Lattice parameter a of Zr4HfN5 (Immm) as a function of share of Zr replaced by Ti

For Zr4HfN5 (Immm), we searched for the share of Zr replaced by Ti at which the lattice parameter a equals 3.18 Å to within 0.01 Å, using RPBE as implemented in SIESTA 5.4.2. The setting can take only the values 0, 25, 50, 75 and 100 %, and no other values were available for the calculations.

We started at 0 %, which gives 3.26 Å.

Because the first run was made at an extreme setting and its value came out too high, the search can move in one direction only. With 50 %, the result is 3.18 Å.

This value is close enough to the target of 3.18 Å, and no further runs are needed.